The task is to find the strain along [1-100] under uniaxial stress that brings the uniaxial stress of Ba4Ta2O9 (P6_3/m) to −1.745 GPa within 0.200 GPa. To this end, calculations were performed with PBEsol in the unnamed plane-wave code. The runs are restricted to -2.4, -1.2, +1.2 and +2.4 %, and no other settings are available.

The initial run was made at −1.2 % and produced −1.158 GPa. The value obtained so far is too high. Since more stretching needs more tensile stress, the next run was made at −2.4 %, which gives −2.357 GPa. The search ends without a setting that satisfies the tolerance. The target of −1.745 GPa falls between the results for the adjacent settings −2.4 % and −1.2 %, and both remain outside the tolerance. Of these, −1.2 % comes closest, giving −1.158 GPa. A straight line between the two results would reach the target at about −1.8 %.